# Tuning the maximum zone-centre phonon frequency without LO shift of MgWS4 (P2/c) by biaxial strain in the (100) plane

The biaxial strain in the (100) plane is sought at which the maximum zone-centre phonon frequency without LO shift of MgWS4 (P2/c) comes to 465 cm⁻¹, to within 1 cm⁻¹. Runs use r2SCAN with VASP. The answer is limited to the computed settings, which are -4.5, -3, -1.5 and 0 %.

First run: 0 %, giving 456 cm⁻¹. Because the first run, at the end of the range, gave too low a value, all remaining candidates lie on one side. The next is -1.5 %, with a result of 460 cm⁻¹. By linear estimate from the last two runs, the target lies near -3.4 %. The run at -3 %, the closest setting available, gives 463 cm⁻¹. Drawing a straight line through the last two runs puts the target near -4.0 %. The closest available setting is -4.5 %, which gives 466 cm⁻¹. With this run the target of 465 cm⁻¹ is reached within the tolerance, after four runs in all.